The goal is a crystal with a surface energy of 1.24 J/m², within 0.04 J/m². The candidates are 11 films with (111) faces. We compute them one after another with EAM in LAMMPS.

The following table lists the mean nearest-neighbour distance of every candidate from earlier calculations.

| candidate | crystal structure | film | mean nearest-neighbour distance (Å) |
|---|---|---|---|
| Al2Cu(111) | antifluorite | 16.5 Å | 2.4466 |
| AuPt3(111) | Cu3Au type | 11.6 Å | 2.7191 |
| FeNi3(111) | Cu3Au type | 6.1 Å | 2.4894 |
| Fe(111) | bcc | 5.6 Å | 2.4414 |
| Au3Pd(111) | Cu3Au type | 7.1 Å | 2.7768 |
| Pd(111) | fcc | 20.5 Å | 2.7241 |
| PdPt3(111) | Cu3Au type | 11.4 Å | 2.7002 |
| Co3W(111) | Cu3Au type | 6.2 Å | 2.5415 |
| TaAg3(111) | Cu3Au type | 7.2 Å | 2.8142 |
| Ag3Pd(111) | Cu3Au type | 9.4 Å | 2.7829 |
| CuAu3(111) | Cu3Au type | 6.9 Å | 2.7016 |

The choice of candidates follows a trend in earlier results for films with (111) faces. There, a larger mean nearest-neighbour distance mostly comes with a lower surface energy. Ag3Pd(111) is calculated first. The result is 1.03 J/m². Since the value is below the target, we try CuAu3(111), with a smaller mean nearest-neighbour distance of 2.7016 Å. This gives 1.26 J/m². It matches 1.24 J/m² within the tolerance. The search ends after two runs.